## Searching among crystals that contain magnesium for a chosen band gap

This study searches among 11 crystals that contain magnesium for one with a band gap of 2.1 eV, to within 0.2 eV, calculating candidates one by one with LDA+U in Quantum ESPRESSO 7.5. Earlier calculations provide the mean nearest-neighbour distance for every candidate. These values are collected in the following table.

```json
[
  {"candidate": "MgAl2O4", "structure": "spinel", "mean nearest-neighbour distance (Å)": 1.91},
  {"candidate": "MgZnAl4O8", "structure": "F-43m", "mean nearest-neighbour distance (Å)": 1.91},
  {"candidate": "MgZnO2", "structure": "P3m1", "mean nearest-neighbour distance (Å)": 1.95},
  {"candidate": "MgZn3Se4", "structure": "P3m1", "mean nearest-neighbour distance (Å)": 2.43},
  {"candidate": "MgZnO2", "structure": "P4/mmm", "mean nearest-neighbour distance (Å)": 2.10},
  {"candidate": "MgZnO2", "structure": "Pmmn", "mean nearest-neighbour distance (Å)": 2.08},
  {"candidate": "MgZnO2", "structure": "R-3m", "mean nearest-neighbour distance (Å)": 2.09},
  {"candidate": "MgZn3O4", "structure": "Pm", "mean nearest-neighbour distance (Å)": 1.95},
  {"candidate": "Mg2SiO4", "structure": "spinel", "mean nearest-neighbour distance (Å)": 1.77},
  {"candidate": "Mg5HgO6", "structure": "P-6m2", "mean nearest-neighbour distance (Å)": 2.04},
  {"candidate": "Mg5CdO6", "structure": "P-6m2", "mean nearest-neighbour distance (Å)": 2.04}
]
```

The search is guided by a trend seen in earlier results for crystals that contain magnesium, where a larger mean nearest-neighbour distance mostly comes with a smaller band gap.

For Mg5HgO6, the first candidate, the result is 0.0 eV.

The value is below the target. The next candidate therefore has a smaller mean nearest-neighbour distance: MgAl2O4, at 1.91 Å, gives 5.5 eV.

The value is above the target. The next candidate therefore has a larger mean nearest-neighbour distance: MgZnO2 (P3m1), at 1.95 Å, gives 2.2 eV.

Its result matches the target of 2.1 eV within the tolerance, so the search stops after three runs with this crystal.